### Finding the strain along [001] under uniaxial stress that gives Ca4ZnO5 (I4/mmm) a chosen transverse strain

The question for Ca4ZnO5 (I4/mmm) is at which strain along [001] under uniaxial stress its transverse strain reaches 0.41 %, within 0.06 %. We answer it with rigid-ion Morse calculations in LAMMPS. It is worth keeping in mind that the runs are limited to a fixed set of settings, namely -3, -1.5, +1.5 and +3 %.

A first calculation at +1.5 % yields −0.25 %. As a crystal that is stretched in one direction usually shrinks across it, and the present value is too low, the search moves towards −1.5 %. With this setting we obtain 0.27 %. A linear estimate based on the last two runs places the target at roughly −2.3 %. At −3 %, the closest setting we can use, the result is 0.57 %. Since −3 % and −1.5 % are adjacent settings and the target of 0.41 % lies between their results, the search cannot be refined any further. Neither result is within the tolerance. We report −1.5 % as the closer one, with 0.27 %. Drawing a straight line between the two results, the target would be reached at about −2.2 %.

For reference, the runs described in this section are gathered below, listed in the order in which they were performed.

| strain (%) | transverse strain (%) |
|---|---|
| 1.5 | −0.25 |
| −1.5 | 0.27 |
| −3 | 0.57 |